# The minimum direct gap across crystals of three elements and the crystal closest to a target

Target: a minimum direct gap of 2.045 eV, with a tolerance of 0.100 eV, from a pool of 13 crystals of three elements. We calculate candidates one by one with G0W0@LDA in ABINIT. Before these calculations, the structures had been relaxed with LDA.

Here is the mean atomic mass of every candidate, which we know beforehand.

| candidate | mean atomic mass (u) |
|---|---|
| ScInN2 (P4/mmm) | 47 |
| GaAlSb2 (P3m1) | 85 |
| Cd3Te2Se (P3m1) | 112 |
| CaTiO3 (cubic perovskite) | 27 |
| TiOF2 (P4/mmm) | 25 |
| Zn2CdTe3 (P3m1) | 104 |
| AlGa2P3 (P3m1) | 43 |
| ZrTiO4 (P-4m2) | 34 |
| BaTiO3 (P4mm) | 47 |
| Al2AsP (P3m1) | 40 |
| BaTiO3 (Amm2) | 47 |
| BaTiO3 (cubic perovskite) | 47 |
| Zn3Te2Se (P3m1) | 88 |

The choice follows a trend seen for crystals of three elements. Earlier results show that a higher mean atomic mass mostly comes with a smaller minimum direct gap.

The first calculation, for AlGa2P3, gives a minimum direct gap of 2.896 eV. Above the target, so a higher mean atomic mass is next: ScInN2 with 47 u. Result: 1.980 eV. The search stops with this crystal, since it is the one we were looking for.